Which of 15 crystals of space group R3m has a maximum zone-centre phonon frequency without LO shift of 534.9 cm⁻¹, within 20.0 cm⁻¹? The maximum zone-centre phonon frequency without LO shift is calculated for one candidate at a time with GFN1-xTB in tblite 0.8.0.

For each candidate, earlier calculations provide the mean nearest-neighbour distance:

| candidate | mean nearest-neighbour distance (Å) |
|---|---|
| Si4PbC5 | 1.9412 |
| ZrSi4GeN8 | 1.8918 |
| GaIn6P7 | 2.5447 |
| InB3P4 | 2.0308 |
| Si4SnC5 | 1.9336 |
| Al3In2As4N | 2.3428 |
| Si6SnPb | 2.4832 |
| Si9Sn | 2.4264 |
| Si3Ge3Sn4 | 2.5450 |
| AlGa3SbP3 | 2.4437 |
| Si3Sn5 | 2.6046 |
| In5As4N | 2.4933 |
| HfSi4GeN8 | 1.8910 |
| GaIn4AsP4 | 2.5312 |
| Ga5In2As7 | 2.4814 |

In earlier results for crystals of space group R3m, those with a larger mean nearest-neighbour distance were mostly the ones with a lower maximum zone-centre phonon frequency without LO shift. This is used to pick the next candidate. First comes AlGa3SbP3, whose maximum zone-centre phonon frequency without LO shift comes out as 364.6 cm⁻¹. Too low. Moving to a smaller mean nearest-neighbour distance, the next choice is InB3P4 (2.0308 Å), which yields 780.8 cm⁻¹. A straight line through the last two results puts the target at a mean nearest-neighbour distance of about 2.2748 Å. Of the candidates left, Al3In2As4N comes nearest (2.3428 Å), and it gives 532.9 cm⁻¹. This is the crystal that was looked for, and the search ends here.